Among 10 crystals of space group Pm, one with a minimum direct gap of 4.0 eV (tolerance 0.1 eV) is sought. Candidates are calculated one after the other with PBE in SIESTA. The following table lists the mean nearest-neighbour distance of each candidate, taken from earlier calculations.

```
candidate    mean nearest-neighbour distance (Å)
TaNbAs2O10                                 1.786
MgZn3TeSe2S                                2.499
CaZn3O4                                    2.014
TaNbV2O10                                  1.787
BaSrTi2O6                                  2.066
LaYH2O4                                    1.658
MgZn3SeS3                                  2.399
Zn3GeTeSe2S                                2.507
Al2Ga2AsP3                                 2.403
Zn3HgSeS3                                  2.400
```

In earlier results for crystals of space group Pm, crystals with a larger mean nearest-neighbour distance were mostly found to have a smaller minimum direct gap. This is taken into account when selecting the next candidate.

We start with CaZn3O4, which gives 1.5 eV. Since the value is too low, the next candidate is LaYH2O4, with a smaller mean nearest-neighbour distance of 1.658 Å. Its result is 4.0 eV. It matches the target of 4.0 eV within the tolerance, and the search stops after two runs.